Searching crystals that contain hafnium for a wanted band gap

The task is to find which of 11 crystals that contain hafnium has a band gap of 4.186 eV, within 0.100 eV. For this, the band gap of one candidate after another is calculated with PBE, using GPAW. Before these calculations, the crystal structures had been relaxed with LDA. The mean atomic mass of each candidate is already known and is listed in the following table.

| candidate | structure | mean atomic mass (u) |
|---|---|---|
| HfGe3Sn4N8 | Pm | 61 |
| ZrHfSe4 | Pmmn | 98 |
| HfV2WS8 | P2/m | 60 |
| Ba2HfTiO6 | P4/mmm | 60 |
| Hf3SnO8 | Pmm2 | 65 |
| Zr2HfTaNb4W4 | Pmm2 | 137 |
| ZrHfS4 | Pmmn | 66 |
| ZrHfO4 | Pmmn | 56 |
| Hf4CN3 | Pm-3m | 96 |
| Sr2HfPbO6 | Amm2 | 66 |
| HfMoAsC | P3m1 | 90 |

For crystals that contain hafnium, the mean atomic mass and the band gap have mostly moved in opposite directions in earlier results: a higher mean atomic mass went with a smaller band gap. The next candidate is chosen on this basis.

The first candidate is HfGe3Sn4N8, for which a band gap of 0.902 eV is obtained. This result is too low, so a crystal with a lower mean atomic mass is chosen next: ZrHfO4, whose mean atomic mass is 56 u. It gives 4.221 eV. Since the result is close enough to the target, 4.186 eV, this crystal is taken as the answer.